Goal: among 9 crystals of space group Pmc2_1 that contain sulfur, find one with a formation energy of -0.7181 eV/atom (tolerance 0.0100 eV/atom). Each candidate is calculated separately in UPET at the PET-OMat-S+D3(BJ) level.

Known volume per atom values for the candidates, from earlier calculations:

```
candidate  volume per atom (Å³)
SbAsS2I2                   27.8
BiAsS2I2                   28.5
Hg2SeS                     27.7
Cd2SeS                     26.9
BiSbS2I2                   29.4
Bi2SeSCl2                  26.8
Sb2SeSI2                   29.9
Sn2SeS3                    23.5
Zn2SeS                     21.0
```

Guide for the choice: in earlier results for crystals of space group Pmc2_1 that contain sulfur, volume per atom and formation energy mostly rise together.

Run 1 is BiAsS2I2. Result: -0.4828 eV/atom. To bring the value down, Sn2SeS3 is chosen (volume per atom 23.5 Å³, smaller). Result: -0.4998 eV/atom. The result is above target. Next comes Zn2SeS, whose volume per atom is smaller at 21.0 Å³, and it gives -0.7566 eV/atom. Closest so far: Zn2SeS, at -0.7566 eV/atom. The search rule and the results point to a volume per atom from 21.0 Å³ to 23.5 Å³ for the wanted crystal, and no untried candidate has one in that range. Search closed after three runs with no crystal found.